A screen of crystals that contain calcium for a given formation energy

Here we have 11 crystals that contain calcium. We want one whose formation energy is −2.6928 eV/atom, give or take 0.1000 eV/atom. The runs use SCAN in VASP 6.6.1, one candidate at a time.

Earlier calculations give the volume per atom of each candidate. The table below lists them.

| candidate | structure | volume per atom (Å³) |
|---|---|---|
| Ca2TaBiO6 | C2/m | 13.9 |
| Ca2TiSnO6 | P4/mmm | 12.2 |
| Ca3SnO | Pm-3m | 22.4 |
| Ca6SiBiN2 | Fm-3m | 22.6 |
| CaHI | P6_3/mmc | 22.3 |
| Ca6SiGeN2 | Fm-3m | 21.9 |
| CaCo2S4 | spinel | 18.4 |
| SrCaZr2O6 | P4/mmm | 14.1 |
| Ca2TeSe | R3m | 39.3 |
| BaCaZr2O6 | P4/mmm | 14.3 |
| CaGe2 | I4/mmm | 24.3 |

Earlier results hold a useful hint for crystals that contain calcium. Those with a larger volume per atom tend to have a higher formation energy. So the volume per atom guides the search. We start with CaGe2. The result is −0.1903 eV/atom. This lies above the target. So we move to a smaller volume per atom. Ca2TaBiO6 has 13.9 Å³ and gives −2.7556 eV/atom. This crystal meets the target of −2.6928 eV/atom. The search ends after two runs.